# Crystals of four elements: search by formation energy

This section searches 13 crystals of four elements for a formation energy of -2.8323 eV/atom within 0.1000 eV/atom, calculating one candidate after another with MACE-MPA-0 in MACE 0.3.16. For each candidate, the volume per atom is available from earlier calculations. The values are these:

| candidate | structure | volume per atom (Å³) |
|---|---|---|
| Hf2TiNbO8 | Cmmm | 12.19 |
| NiCu2Pd3Sn2 | Pmmm | 15.28 |
| CoCu2AuSn4 | P2/m | 19.85 |
| PtSnSe2S2 | Imm2 | 24.12 |
| Zr2TaNbN4 | P-6m2 | 11.39 |
| MgHg2SeS2 | P3m1 | 27.14 |
| Y2ScInN4 | I-4m2 | 13.51 |
| TaAg2SbO6 | R-3 | 12.52 |
| La2AlRuO6 | I4/m | 11.94 |
| CoPtSeS | P-6m2 | 15.91 |
| BaHfTi2O6 | R32 | 12.36 |
| Sr2NbBiO6 | Pmm2 | 17.53 |
| CoNiRuSi6 | Imm2 | 13.87 |

In earlier results for crystals of four elements, the formation energy mostly rises with the volume per atom: a larger volume per atom goes with a higher formation energy. The candidates are chosen accordingly.

CoCu2AuSn4 is calculated first. Its formation energy is -0.0518 eV/atom. Since the value lies above the target, La2AlRuO6 is chosen for its smaller volume per atom of 11.94 Å³. It yields -2.8205 eV/atom. This crystal is the one sought, and the search ends after two runs.